## The bulk modulus of crystals that contain aluminium and the search for a target value

Which of 14 crystals that contain aluminium has a bulk modulus of 44 GPa, within 6 GPa? To answer this, candidates are calculated one after another with PBE in VASP. The table below lists the volume per atom of every candidate, taken from earlier calculations.

```
candidate   structure  volume per atom (Å³)
AlIn4As5          R3m                28.340
AlInSbP            Pm                28.025
Cs2Al2S3O        R-3m                28.649
YAlIn2N4         P3m1                15.262
AlAuC2N4         C2/m                12.290
Sc2AlN3        I4/mmm                10.670
Al6Sb5P            Cm                28.434
Cs2AlAgBr6      Fm-3m                32.663
Al3GaIn2P6       P31m                22.553
TiAlIr2        P4/mmm                14.535
AlNi3C          Pm-3m                10.740
Ga3AlAs4        P-4m2                23.687
Al2Sn       CdI2 type                20.924
AlGa2As3        I-4m2                23.682
```

The choice was guided by earlier results for crystals that contain aluminium, among which those with a larger volume per atom mostly have a lower bulk modulus. YAlIn2N4 is calculated first, with a result of 127 GPa. Because this is too high, we move to a larger volume per atom and calculate AlGa2As3, whose volume per atom is 23.682 Å³. This gives 63 GPa. From a straight line through the last two results, the target should lie at a volume per atom of about 26.182 Å³. AlInSbP, at 28.025 Å³, is the nearest of those left and gives 53 GPa. The last two results give a linear estimate of about 31.934 Å³ for the volume per atom. Among the candidates left, Cs2AlAgBr6 is closest with 32.663 Å³, and its result is 22 GPa. A straight line through the last two results puts the target at a volume per atom of about 29.372 Å³. Of the remaining candidates, Cs2Al2S3O comes nearest (28.649 Å³), and it gives 44 GPa. This is within the tolerance, and the search ended after five runs with this crystal.